One candidate at a time, PBEsol calculations in VASP 6.6.1 give the density of 13 crystals of space group Pm, until one reaches 4.97 g/cm³ within 0.20 g/cm³. Each candidate's mean atomic mass is already available, as listed here.

```
candidate,mean atomic mass (u)
CoCuSiGe,56
AlGaIn5BP8,58
Ba2SeSO6,48
Si4SnC3,33
ScGa2BN4,31
Co2NiPtGe4,83
NbWSi3Ge,72
Si8GeC3,28
Fe3Co3Ni5Pt,69
Cd2SeSO6,43
YGa2BN4,37
ZrNbNi2,75
Cd3Hg3Te4S2,126
```

Previous work on crystals of space group Pm shows that their mean atomic masses and densities mostly increase together, which guides the selection.

Starting with Cd3Hg3Te4S2, we obtain a density of 6.71 g/cm³. Since the value exceeds the target, Co2NiPtGe4 follows, with a lower mean atomic mass of 83 u. It yields 10.05 g/cm³. The calculation for Co2NiPtGe4 moved away from the target. The mean atomic mass is therefore not the only guide, but the search goes on. To lower the result, we choose ScGa2BN4, whose mean atomic mass of 31 u is lower. The calculation gives 4.92 g/cm³. Its value matches the target of 4.97 g/cm³ within the tolerance, so this is the crystal the search looked for.